Finding a target electron affinity among films that contain germanium

The goal is an electron affinity of 4.1 eV, within 0.1 eV. The candidates are 11 films that contain germanium. We calculate them one after the other with RPBE, using VASP. The crystal structures were relaxed beforehand with another method, PBE.

Earlier calculations provide one more number per candidate, the band gap. See the table.

| candidate | crystal structure | film | band gap (eV) |
|---|---|---|---|
| Ge2BiSbTe5(010) | Cm | 12.3 Å | 0.706 |
| SiGe(110) | zinc blende | 9.9 Å, H-capped | 1.191 |
| GeSn2C(11-20) | R3m | 6.0 Å | 0.185 |
| SiGe2C(11-20) | P3m1 | 7.2 Å | 0.237 |
| SiGe5(11-20) | P3m1 | 4.0 Å, H-capped | 1.953 |
| Si5Ge(100) | I-4m2 | 7.8 Å, H-capped | 1.274 |
| SiGe2Pb(11-20) | R3m | 4.2 Å | 0.429 |
| SiGeO4(100) | C2 | 4.2 Å | 4.189 |
| Si3GeSn2(100) | Imm2 | 8.3 Å, H-capped | 0.813 |
| SiGe2C3(010) | Cm | 9.6 Å | 0.174 |
| Ge3Sn(11-20) | R3m | 10.6 Å, H-capped | 0.478 |

We use a trend from earlier results. In films that contain germanium, a larger band gap usually comes with a smaller electron affinity.

We start with Ge2BiSbTe5(010). Its electron affinity comes out as 3.9 eV. This falls short. We try GeSn2C(11-20), with a smaller band gap of 0.185 eV. It gives 4.1 eV. This is the crystal we were looking for.